This page records a search for the biaxial strain in the (001) plane at which the density of Al2InAsP2 (I-4m2) comes to 3.76 g/cm³, with a tolerance of 0.01 g/cm³. All runs use PBEsol in VASP 6.6.1. We can run calculations at -3, -1.5, 0, +1.5 and +3 % and at no other settings.

Starting at 0 %, the result is 3.71 g/cm³. The current value is too low. It is known that stretching a crystal usually lowers its density, so -1.5 % is the sensible next step. The run at -1.5 % gives 3.76 g/cm³. That is close enough to the target of 3.76 g/cm³, and the search stops after two runs.